At which biaxial strain in the (001) plane does the volume per atom of ZrTi3NbN5 (I4mm) reach 10.353 Å³, within 0.020 Å³? Calculations with CHGNet 0.3.0 in the chgnet package are used to answer this. Calculations are available at -1.2, 0, +1.2 and +2.4 % and at no other settings.

At 0 %, the starting point, the result is 10.485 Å³.

It is known that stretching a crystal usually gives it more volume. Given a value that is too high, the search turns to -1.2 %, where the result is 10.360 Å³. Since this falls within the tolerance, the search is complete.